Calculations with SevenNet-l3i5 in SevenNet were used to find which of 10 crystals that contain germanium has a formation energy of −0.8374 eV/atom, within 0.0600 eV/atom. We calculated one candidate at a time. The following table reports, for each candidate, the mean nearest-neighbour distance obtained in earlier calculations.

| candidate | mean nearest-neighbour distance (Å) |
|---|---|
| Zr2HfGeO8 (P-42m) | 1.967 |
| SiGeN2O (P2_1) | 1.706 |
| Sc2CuGeN4 (P-6m2) | 2.019 |
| ZrSi2Ge2C (Imm2) | 2.067 |
| Ni3PtSiGe (P3m1) | 2.373 |
| HfTiSi2Ge2 (C2) | 2.650 |
| Co4SiGe (Pmc2_1) | 2.340 |
| ZrGe3Sn2O9 (P-3m1) | 2.094 |
| Ge3Sn3As8 (R3) | 2.561 |
| Ge5Pb3 (C222) | 2.802 |

Among crystals that contain germanium, a larger mean nearest-neighbour distance mostly goes with a higher formation energy, according to earlier results. We use this to guide the search.

The first calculation, for Zr2HfGeO8, gave −2.9710 eV/atom. Since the value was below the target, we chose a crystal with a larger mean nearest-neighbour distance. The choice was Ge5Pb3, at 2.802 Å, which gave 0.1928 eV/atom. Drawing a straight line through the last two results gives a mean nearest-neighbour distance of about 2.530 Å for the target. We chose Ge3Sn3As8, at 2.561 Å, and obtained 0.1340 eV/atom. The last result exceeded the target. We therefore moved to a smaller mean nearest-neighbour distance and calculated ZrGe3Sn2O9 (2.094 Å), obtaining −1.4033 eV/atom. From the last two results, a linear estimate puts the target at a mean nearest-neighbour distance of roughly 2.266 Å. Among those left, Co4SiGe is nearest with 2.340 Å. It yielded −0.3345 eV/atom. After five runs, no candidate met the search criterion. The values obtained, together with the selection rule, place the mean nearest-neighbour distance of the sought crystal between 2.094 Å and 2.340 Å. No remaining untested crystal has a mean nearest-neighbour distance in that range. The nearest value, −0.3345 eV/atom, was obtained for Co4SiGe.